Exercise: screening crystals of four elements by band gap

We look for a crystal with a band gap of 3.449 eV, give or take 0.100 eV, among 16 crystals of four elements. The calculations use HSE06@PBE in GPAW and are done for one candidate at a time. These calculations start from structures that had already been relaxed with PBE. For each candidate, the mean atomic mass is known in advance. It is listed here.

| candidate | structure | mean atomic mass (u) |
|---|---|---|
| Mg4NbAlO8 | I-4 | 25 |
| Ga4In4As3P5 | P1 | 70 |
| Na4TaSb3O12 | P-1 | 42 |
| SrAgOF | P4/nmm | 58 |
| AgHgAsS3 | Cc | 80 |
| Cs2Au2Br5Cl | Fmm2 | 109 |
| Mg2Pb4SeS5 | P3m1 | 93 |
| Zn3CdSe2S2 | P3m1 | 66 |
| MgZn5Pb2Te8 | P3m1 | 112 |
| HfSiGeS6 | P2 | 52 |
| CaAl4PbTe8 | P422 | 98 |
| SiGe2SnO8 | Immm | 35 |
| Y2ZrHgO6 | P2_1/c | 57 |
| GaInAsP | P-4m2 | 73 |
| Rb2Ge2I3Cl3 | Pmmm | 80 |
| HfSiN2O | Cm | 50 |

Earlier calculations on crystals of four elements show that the band gap mostly decreases as the mean atomic mass increases. This rule, which we apply only to crystals of four elements, guides the choice.

1. For the first candidate, SrAgOF, we obtain a band gap of 1.538 eV.
2. The result is below the target. The next candidate should have a lower mean atomic mass, so we take Mg4NbAlO8 (25 u) and obtain 5.164 eV.
3. Drawing a straight line through the last two points, we expect the target near a mean atomic mass of 41 u. The closest remaining candidate is Na4TaSb3O12, at 42 u, which yields 3.384 eV.

Since this crystal meets the target, the search is finished after three runs.